Tuning the mean nearest-neighbour distance of GaAs (wurtzite) through the biaxial strain in the (0001) plane

At which biaxial strain in the (0001) plane does the mean nearest-neighbour distance of GaAs (wurtzite) come to 2.486 Å, within 0.003 Å? Calculations with PBE in VASP answer this. Results are available for -2.4, -1.2, 0, +1.2 and +2.4 %, and nowhere in between.

The search opens with a run at +2.4 %, which gives 2.505 Å. It is known that stretching a crystal usually moves its atoms apart. With the current value too high, the next setting is 0 %, and it gives 2.485 Å. With the target of 2.486 Å met within the tolerance, the search ends.